# Biaxial strain in the (0001) plane as a control on the volume per atom of Al2SbP (R3m)

Using PBE in SIESTA 5.4.2, we look for the biaxial strain in the (0001) plane that brings the volume per atom of Al2SbP (R3m) to 26.162 Å³, allowing a tolerance of 0.080 Å³. It should be kept in mind that the calculations were restricted to -2, -1, 0, +1 and +2 %.

At +1 %, the initial run returns 26.023 Å³. The current value is too low, and the physics offers a clear guide here: stretching a crystal usually gives it more volume. Following this, the search turns to +2 %, where the value is 26.418 Å³. The search ends without a suitable setting. The target, 26.162 Å³, falls between the results for +1 % and +2 %, two adjacent settings, and neither lies within the tolerance. The nearer result is that of +1 %, at 26.023 Å³. Interpolating linearly between them suggests the target would be reached near +1.4 %.